Here the search runs over crystals, not settings: 10 crystals of space group P-6m2, each calculated in turn with HSE06 in the unnamed code, until one has an elastic constant C12 of 297 GPa within 9 GPa.

Each candidate's formation energy is known from earlier calculations and is shown below.

\begin{tabular}{lr}
\hline
candidate & formation energy (eV/atom) \\
\hline
NbRuGe & -0.527 \\
V3MoN4 & -1.085 \\
Sr2NiCuAs2 & -0.889 \\
Ta3WN4 & -0.978 \\
RuMoGe & -0.194 \\
Ti3MoN4 & -1.308 \\
Sr2NiCuP2 & -0.904 \\
VRuGe & -0.313 \\
TaRuGe & -0.489 \\
Sr2NiCuSb2 & -0.781 \\
\hline
\end{tabular}

In earlier results for crystals of space group P-6m2, the elastic constant C12 mostly rises with the formation energy, so a higher formation energy points to a higher elastic constant C12. This guides our choice.

The first candidate is NbRuGe, with an elastic constant C12 of 233 GPa.

This lies below the target. A crystal with a higher formation energy comes next, namely VRuGe (-0.313 eV/atom), and the result is 292 GPa.

That matches 297 GPa closely enough, and we have found our crystal.